For Zn2GeSnO6 (R3), the biaxial strain in the (10-10) plane is sought that gives a volume per atom of 10.042 Å³ to within 0.040 Å³. Each setting is evaluated with rigid-ion Morse in LAMMPS. Because the runs were restricted to -3, -1.5, 0, +1.5 and +3 %, intermediate settings are not considered here.

The first run, at 0 %, gives 10.214 Å³. Given that stretching a crystal usually gives it more volume, and that the present value is too high, the setting -1.5 % follows. Its result is 10.026 Å³. Since the target of 10.042 Å³ is met within the tolerance, the search stops here. By interpolation between the runs, the value of exactly 10.042 Å³ corresponds to about -1.37 %.